# Biaxial strain in the (111) plane as a control on the volume per atom of LaRu4P12 (Im-3)

This exercise finds the biaxial strain in the (111) plane giving LaRu4P12 (Im-3) a volume per atom of 14.97 Å³, within 0.03 Å³. All runs are PBEsol calculations in VASP. The choice of settings is limited to -2.4, -1.6, -0.8 and 0 %.

Starting at −2.4 % gives 14.74 Å³. So far the result is too low. We know that stretching a crystal usually gives it more volume. This points to −0.8 % as the next setting, which gives 15.06 Å³. A straight line through the last two runs reaches the target at about −1.25 %. The nearest available setting is −1.6 %, which gives 14.90 Å³. The search ends without a setting inside the tolerance. The results for −1.6 % and −0.8 %, which are neighbours, enclose the target of 14.97 Å³. Of these, −1.6 % comes closest with 14.90 Å³. Drawing a straight line between them gives about −1.25 % for the target.